### Search over strain along [11-20] under uniaxial stress for a target mean nearest-neighbour distance of GaN (wurtzite)

The question was at which strain along [11-20] under uniaxial stress the mean nearest-neighbour distance of GaN (wurtzite) reached 1.9473 Å, within 0.0005 Å. I answered it with calculations using r2SCAN in the unnamed plane-wave code. The calculations could only be run at -1.2, 0, +1.2 and +2.4 %.

Starting at 0 %, I got 1.9455 Å.

Since stretching a crystal usually moves its atoms apart and the current value was too low, the next run went to +1.2 %. That run gave 1.9470 Å.

The result was within the tolerance, which ended the search after two runs.